# Matching a chosen electron affinity among films with (001) faces: a worked exercise

There are 13 candidates, all of them films with (001) faces. We want one with an electron affinity of 1.1 eV, accurate to 0.1 eV. The calculations use PBE, run in Quantum ESPRESSO. The crystal structures were relaxed beforehand with PBEsol.

Earlier calculations provide one number per candidate, the band gap. The table shows them.

| candidate | crystal structure | film | band gap (eV) |
|---|---|---|---|
| In3Tl2I5(001) | – | 12 Å, Tl at the surface | 1.538 |
| MgO(001) | rock salt | 8.4 Å | 3.630 |
| ZrHfO4(001) | – | 7 Å, O at the surface | 3.707 |
| LiAlO2(001) | P4_12_12 | 14.1 Å | 3.942 |
| SiGeO4(001) | P-42_1m | 11.2 Å | 1.010 |
| HfGeO4(001) | P2/c | 9.9 Å | 2.638 |
| Sr4H7Cl(001) | – | 14 Å, Cl at the surface | 3.267 |
| Si(001) | diamond | 13.6 Å, H-capped | 1.019 |
| LuN(001) | rock salt | 7.0 Å | 0.368 |
| CsCl(001) | rock salt | 13.8 Å | 4.748 |
| PbS(001) | rock salt | 8.9 Å | 0.939 |
| ScN(001) | rock salt | 4.5 Å | 0.477 |
| CdS(001) | rock salt | 5.4 Å | 0.926 |

Among films with (001) faces, a larger band gap mostly goes with a smaller electron affinity. This is known from earlier results. It helps us choose the next candidate. First we take Sr4H7Cl(001). Its electron affinity is 2.3 eV. That value is too high. A larger band gap should help, so we try CsCl(001) (4.748 eV). The result is 1.0 eV. The result agrees with the target 1.1 eV within the tolerance. The search ends with this crystal after two runs.